The isotropic strain at which the minimum direct gap of TiO2 (anatase) equals 2.47 eV within 0.01 eV is sought. Calculations are carried out with LDA in the unnamed plane-wave code. Runs are restricted to the settings -3, -2.4, -1.8, -1.2, -0.6 and 0 %.

Starting at 0 %, the first result is 2.44 eV. With the first run made at a limit of the range and its value too low, settings on only one side are left for consideration. −0.6 % is selected next. The result is 2.47 eV. The search therefore ends, the target of 2.47 eV having been reached within the tolerance after two runs.